### Locating the biaxial strain in the (010) plane at which V2CdO6 (C2/m) reaches a target effective hole mass

This section determines the biaxial strain in the (010) plane that gives V2CdO6 (C2/m) an effective hole mass of 1.27 mₑ, within 0.01 mₑ, from PBEsol calculations in GPAW. The available settings are limited to 0, +1, +2 and +3 %.

Our starting point is 0 %, with a result of 1.09 mₑ. The result at the extreme setting lies below the target, which leaves settings on a single side. Of these, +2 % is the next to run, and it returns 1.19 mₑ. The last two runs define a straight line that meets the target at about +3.6 %. We therefore calculate at +3 %, the nearest option, which gives 1.26 mₑ. This satisfies the tolerance, and the search concludes.

The table that follows gives each run described above, in chronological order.

```
strain (%)	hole mass (mₑ)
0	1.09
2	1.19
3	1.26
```